We search among 15 crystals that contain barium for one with a mean nearest-neighbour distance of 2.24 Å. A difference of 0.04 Å is allowed. Each candidate is calculated in turn with PBE in VASP.

The known values of the mean atomic mass are these:

| candidate | mean atomic mass (u) |
|---|---|
| Ba3Ge7Pb2 (C2/m) | 111.2 |
| BaAg2SnSe4 (I222) | 98.5 |
| BaSb2 (Pa-3) | 127.0 |
| Ba2ZnB6O12 (R-3) | 28.4 |
| BaSrZr2Te6 (P-6m2) | 117.3 |
| BaZrSnPbO6 (P4mm) | 65.0 |
| Ba2CaMoO6 (Fm-3m) | 50.7 |
| Cs2BaHfS4 (P-3m1) | 88.7 |
| Ba3Cu2As4 (C2/m) | 93.2 |
| Ba2TaAlO6 (Fm-3m) | 57.9 |
| BaLiF3 (cubic perovskite) | 40.3 |
| Ba2ZnBiSb (Ima2) | 134.2 |
| Ba2Pd4As3P (P4mm) | 95.6 |
| Ba4SrO5 (I4/mmm) | 71.7 |
| BaPd2P2 (P4/mmm) | 82.4 |

For crystals that contain barium, earlier results link mean atomic mass and mean nearest-neighbour distance. Where the mean atomic mass is higher, the mean nearest-neighbour distance is mostly larger too. This helps us pick candidates.

1. The first candidate is BaPd2P2. Its mean nearest-neighbour distance comes out as 2.64 Å.
2. The result is too high. A crystal with a lower mean atomic mass should help. We choose Ba2CaMoO6, at 50.7 u, and get 2.18 Å.
3. Linear estimate puts the mean atomic mass at about 54.8 u, so Ba2TaAlO6 (57.9 u) is next. It gives 2.17 Å.
4. The rule of thumb did not work for Ba2TaAlO6. Its result lies further from the target. The mean atomic mass is only part of the story. We go on. With the result below the target, we turned to BaZrSnPbO6, whose mean atomic mass of 65.0 u is higher, and found 2.21 Å.

So this is the crystal we were looking for.